At which biaxial strain in the (001) plane does the minimum direct gap of Ga2O3 (C2/m) come to 1.75 eV, within 0.03 eV? We answer this with LDA calculations in SIESTA 5.4.2. The geometries entering these calculations had been relaxed with r2SCAN. Calculations are available only at 0, +1.2, +2.4 and +3.6 %.

At 0 %, the first calculation yields 2.14 eV. The first run sat at the edge of the available settings and exceeded the target. The search therefore moved inward to +1.2 %, where the result was 1.96 eV.

The linear estimate from the last two runs places the target near +2.6 %. We run at +2.4 %, the closest available setting, and obtain 1.75 eV. This value falls within the tolerance, and no further runs are needed.